At which share of Se replaced by S does ThSe3 (P2_1/m) have a volume per atom of 27.0 Å³, within 0.2 Å³? We answer this question with rVV10 calculations in VASP 6.6.1. The calculations are possible at 0, 33.3, 50, 83.3 and 100 % and at no other setting.

The first run, at 100 %, gives 26.1 Å³. I start at one end of the range, and the result falls short. This leaves settings on one side only. With 83.3 %, the value becomes 26.9 Å³. This lies within the tolerance of the target, so the search ends after two runs.